For AlNi (CsCl type), the biaxial strain in the (111) plane giving a strain normal to the plane of 0.44 % within 0.08 % is located with PET-OMat-S calculations in UPET 0.3.1. Computations were restricted to -1.6, -0.8, +0.8 and +1.6 %.

A first run at -1.6 % gives 0.85 %. The result is too high. It is known that a crystal that is stretched in a plane usually gets thinner across it, which points to -0.8 %. The run at -0.8 % gives 0.40 %. This is within tolerance of the target, and the search ends. An interpolation between the runs puts exactly 0.44 % at about -0.871 %.